## Candidate search for a given band gap among crystals that contain gallium

Among 13 crystals that contain gallium, one with a band gap of 1.88 eV ± 0.10 eV is sought. Each candidate is calculated in turn, using r2SCAN0 in VASP 6.6.1. Structures: relaxed with PBE prior to these calculations.

For each candidate the mean atomic mass is known in advance:

```
candidate       structure  mean atomic mass (u)
GaTlTe2            I4/mcm                   132
Li3GaMo2As2O14        P-1                    30
GaInCu2O4           P-3m1                    47
ScGa2InO6              R3                    40
YSc2GaN4           P4/mmm                    38
GaInN2               P3m1                    53
GaInP2               P3m1                    62
Ga3As2P             I-4m2                    65
Al2Ga2Se3S3            P1                    53
GaIn2N3              P3m1                    57
TiTaGaO6           P4_2nm                    44
Ga2AsP              P-4m2                    61
ScGaN2               R-3m                    36
```

Earlier results for crystals that contain gallium show that those with a higher mean atomic mass mostly have a smaller band gap. This guides the choice of candidates.

Candidate 1, ScGaN2: band gap 3.80 eV.

Above target. Ga3As2P, whose mean atomic mass is higher at 65 u, gives 2.29 eV.

A candidate with a higher mean atomic mass should bring the value down. The next one is GaTlTe2, whose mean atomic mass is 132 u, and it gives 1.91 eV.

GaTlTe2 meets the target of 1.88 eV with 1.91 eV, after three runs.